**Setting the formation energy of Ta3CoS6 (P6_322) by variation of share of Ta replaced by Nb**

Using PBEsol in VASP 6.6.1, runs on Ta3CoS6 (P6_322) are made at several values of share of Ta replaced by Nb until the formation energy comes to −1.0958 eV/atom, within 0.0030 eV/atom. No settings other than 0, 16.7, 50, 83.3 and 100 % could be computed in this series.

At 83.3 %, the result was −1.1388 eV/atom. As the value is too low and the direction is not yet known, a second point was calculated at 100 %. The result was −1.1481 eV/atom.

The last two results, joined by a straight line, indicate roughly 6 %. At 0 %, the closest setting, the result was −1.0953 eV/atom. The target is thus met within the tolerance, and the search concludes.